**A search of crystals of three elements for a target maximum zone-centre phonon frequency without LO shift**

We wish to identify which of 12 crystals of three elements comes within 30.00 cm⁻¹ of a maximum zone-centre phonon frequency without LO shift of 965.24 cm⁻¹. Each candidate is calculated separately in VASP with r2SCAN.

Before we begin, we collect the known values of mean atomic mass for all candidates in a table.

```
candidate  structure  mean atomic mass (u)
Hf2CN         P4/mmm                 95.75
TlBiSe2       I4/mcm                142.83
MgIr2Si      Heusler                109.21
HfTaC2        P4/mmm                 95.87
K6SeS2        I4/mmm                 41.96
SrMgSi        P4/nmm                 46.67
MgPdO2          R-3m                 40.68
KCdBi         P4/nmm                120.16
AlGa2As3       I-4m2                 65.20
SiGeO4         F-43m                 27.45
TaNbC2         P-6m2                 74.47
BeSnP2         I-42d                 47.42
```

Earlier results for crystals of three elements show that those with a higher mean atomic mass mostly have a lower maximum zone-centre phonon frequency without LO shift. We use this trend to guide our choice.

Our starting candidate is AlGa2As3, whose maximum zone-centre phonon frequency without LO shift is found to be 381.55 cm⁻¹.

Since the value is too low, the next candidate should have a lower mean atomic mass. We take SiGeO4 (27.45 u) and find 1169.98 cm⁻¹.

From a straight line through the last two results we estimate a mean atomic mass of about 37.25 u. The best match among the remaining crystals is MgPdO2 (40.68 u), for which we find 494.70 cm⁻¹.

After three runs, the search can be brought to a close. The results so far, read together with the guiding rule, place the mean atomic mass of the wanted crystal between 27.45 u and 40.68 u. None of the candidates not yet tried lies in this interval. The nearest value obtained was that of SiGeO4, at 1169.98 cm⁻¹.